### Crystals of three elements screened for a target elastic constant C11

Which of 12 crystals of three elements has an elastic constant C11 of 213.9 GPa, within 10.0 GPa? The elastic constant C11 is calculated for one candidate at a time, with PET-OMat-S in UPET. For each candidate, the mean nearest-neighbour distance has already been calculated. These values are collected in the following table.

| candidate | structure | mean nearest-neighbour distance (Å) |
|---|---|---|
| HoRu2Sn2 | I4/mmm | 2.76 |
| FeBiTe3 | cubic perovskite | 2.77 |
| ZnAl3C3 | R3m | 2.00 |
| Ti3Al2W3 | R32 | 2.59 |
| Cd4Se3S | P3m1 | 2.64 |
| YTi3N4 | Pm-3m | 2.22 |
| YSc2N3 | I4/mmm | 2.23 |
| TaAl2Ru3 | P4/mmm | 2.64 |
| CrWP2 | P3m1 | 2.38 |
| TiAlAg | P6_3/mmc | 2.69 |
| HfCdN2 | I4_1/amd | 2.22 |
| AlCoAg2 | P3m1 | 2.59 |

The choice is guided by earlier results for crystals of three elements, which show that those with a larger mean nearest-neighbour distance mostly have a lower elastic constant C11.

1. Starting with ZnAl3C3, the elastic constant C11 is found to be 265.6 GPa.
2. Since the value lies above the target, YTi3N4 follows, with its larger mean nearest-neighbour distance of 2.22 Å. It yields 445.9 GPa.
3. The calculation for YTi3N4 does not follow the rule of thumb, since it moved away from the target. The mean nearest-neighbour distance alone is therefore not decisive, and the search continues. Since the value lies above the target, TiAlAg follows, with its larger mean nearest-neighbour distance of 2.69 Å. It yields 208.0 GPa.

After three runs, TiAlAg is found to have 208.0 GPa, which meets the target of 213.9 GPa.